# On the biaxial strain in the (0001) plane required for a given volume per atom of BP (wurtzite)

I searched for the biaxial strain in the (0001) plane that gives BP (wurtzite) a volume per atom of 11.77 Å³, accepting a deviation of 0.02 Å³. All runs used GFN1-xTB with tblite 0.8.0. It should be said that the calculations are restricted to -1, -0.5, 0, +0.5 and +1 %.

At +1 %, the calculation gives 12.20 Å³.

At this point the result is too high. It is known that stretching a crystal usually gives it more volume, so the search moves to 0 %. This gives 11.98 Å³.

Linearly, the target would be reached at about -0.95 %. The nearest setting available is -1 %, and it yields 11.77 Å³.

This meets the target within the tolerance. The search is complete after three runs.